### The density of Co3MoSi3Ge (R3) as a function of pressure

For Co3MoSi3Ge (R3), the task is to locate the pressure that gives a density of 7.710 g/cm³, with a tolerance of 0.010 g/cm³. The runs are done with LDA in CP2K. Runs exist for 0, 2, 4 and 6 GPa and for no other settings, so the question has to be answered on this grid.

At 0 GPa, the starting point, the result is 7.565 g/cm³. As pressure raises the density, and the present value is too low, the search moves towards 4 GPa. With this setting we obtain 7.709 g/cm³. This agrees with the target within the tolerance, which concludes the search.